Which of 15 crystals of space group Pmm2 has a minimum optical phonon frequency of 147 cm⁻¹, within 4 cm⁻¹? We calculate the minimum optical phonon frequency for one candidate at a time with PET-OMat-S in UPET.

The table below shows the bulk modulus of each candidate, as found in earlier calculations.

```
candidate	bulk modulus (GPa)
Ti2TaNbSi8	143.11
GaBAsP	98.45
Ti2V3Mo3	175.14
Nb3VP4	172.41
NbCo2Ni	178.70
Al2CoNi	143.46
Ti2NbAl3Co2	134.09
Sr2Al2GaGe	44.17
Mg2ScTa	69.60
GeSnPbC	50.93
Co6CuPd	176.51
AlInAsP	63.32
FeCoNi3Pt3	143.27
Fe2Ni3Pd2Ru	144.99
AlGa2InSb4	41.66
```

For crystals of space group Pmm2, earlier results show that a higher bulk modulus mostly goes with a higher minimum optical phonon frequency. This guides the choice. First comes GaBAsP, with a result of 130 cm⁻¹. That is too low. So we take a crystal with a higher bulk modulus: Ti2NbAl3Co2, at 134.09 GPa. It gives 145 cm⁻¹. So this crystal is the one. The search took two runs.